## Search over biaxial strain in the plane normal to [001] for a chosen volume per atom of Mg2Sn (Fm-3m)

Which biaxial strain in the plane normal to [001] gives Mg2Sn (Fm-3m) a volume per atom of 25.28 Å³, within 0.06 Å³? Each run is a PBEsol calculation in the unnamed code. The available settings are -3, -2, -1.5, -1, -0.5, 0, +0.5, +1.5, +2 and +2.5 %, and no runs can be made at other values.

Starting at −2 %, the result is 24.94 Å³. The last result is too low, and stretching a crystal usually gives it more volume. The next run therefore uses 0 % and gives 25.60 Å³. The last two points put the target near −0.97 % on a straight line. Run at −1 %, the nearest available, gives 25.27 Å³. This meets the target within the tolerance, and no further runs are needed.